Among 13 crystals of space group P-31m that contain oxygen, I searched for one whose shear modulus equals 62.6 GPa to within 3.0 GPa, using PBEsol calculations in the unnamed code, one candidate at a time. The formation energy of each candidate is known from earlier calculations and is listed below.

\begin{tabular}{lr}
\hline
candidate & formation energy (eV/atom) \\
\hline
CaIr2O6 & -1.3129 \\
Sc6O & -0.8750 \\
Mn2ZnO6 & -1.4476 \\
ZrGe2O6 & -2.3127 \\
Li3AlGa2O6 & -2.2183 \\
ThSn2O6 & -2.4001 \\
CaCo2O6 & -1.3549 \\
SrBi2O6 & -1.4250 \\
ThZr2O6 & -3.5330 \\
SrSb2O6 & -1.9522 \\
Ti6NO2 & -1.7760 \\
CaRu2O6 & -1.5012 \\
Y6O & -0.8336 \\
\hline
\end{tabular}

For crystals of space group P-31m that contain oxygen, earlier calculations show that the shear modulus mostly falls as the formation energy rises: a higher formation energy usually comes with a lower shear modulus. This guided my choice.

The first candidate is CaCo2O6, whose shear modulus comes out as 52.6 GPa. Since the result falls short of the target, the next candidate has a lower formation energy. I took CaRu2O6 (-1.5012 eV/atom) and obtained 43.2 GPa. This does not follow the rule of thumb: CaRu2O6 lies further from the target. The formation energy alone therefore does not decide the result, and I continued. To raise the result, I turned to SrSb2O6, which has a lower formation energy of -1.9522 eV/atom. Its result is 47.3 GPa. The value is below the target. Moving to a lower formation energy, I calculated ZrGe2O6, whose formation energy is -2.3127 eV/atom, and found 117.9 GPa. The last two results, joined by a straight line, point to a formation energy of about -2.0303 eV/atom. Among those left, Li3AlGa2O6 is closest, at -2.2183 eV/atom. It yields 61.1 GPa. That is within the tolerance of the target, and I stopped the search at this crystal.